For AlCuAs2P2 (C2), the biaxial strain in the (001) plane is varied until the mean nearest-neighbour distance comes to 2.336 Å within 0.001 Å. Runs use UPET 0.3.1 with PET-MAD-S 1.6. Each run must use one of the following settings: -1.5, -1, -0.5 and 0 %.

A first run at 0 % yields 2.340 Å. The value is too high, and stretching a crystal usually moves its atoms apart. The next setting is therefore -0.5 %, with a result of 2.336 Å. The tolerance is met, which completes the search after two runs.